## Reaching a wanted band gap in GeO2 (P4_12_12): a scan of the thickness of a film with (001) faces

At which thickness of a film with (001) faces does the band gap of GeO2 (P4_12_12) come to 2.183 eV, within 0.004 eV? This is answered with calculations using PBE in CP2K. Before these calculations, the structures were relaxed with a different method, r2SCAN. The choice is limited to 7.2, 10.8, 14.4 and 18 Å, because runs were possible only at these settings.

The search begins at 10.8 Å, and the result there is 2.207 eV. Too high so far, and with only one run the direction is not known. A second run at 14.4 Å gives 2.184 eV. This meets the target within the tolerance, which ended the search.